## Band gap of WSe2 (single layer) as a function of share of Se replaced by S

The question addressed here is which share of Se replaced by S gives WSe2 (single layer) a band gap of 2.124 eV, with a tolerance of 0.010 eV. The answer is obtained from GFN1-xTB calculations in tblite 0.8.0. Runs can be carried out at 0, 33.3, 50, 83.3 and 100 % only.

The search begins at 83.3 %, where the result is 2.148 eV. The value exceeds the target, but one run alone does not indicate the direction of change. A second calculation at 33.3 % gives 2.081 eV. On a linear estimate from the last two runs, the target lies near 65 %. The closest setting available is 50 %, and the result there is 2.094 eV. The target of 2.124 eV lies between the results for 50 % and 83.3 %, which are neighbouring settings, but neither result is within the tolerance. The closer of the two is 83.3 %, with 2.148 eV. Linear interpolation between the two results places the target at about 69 %.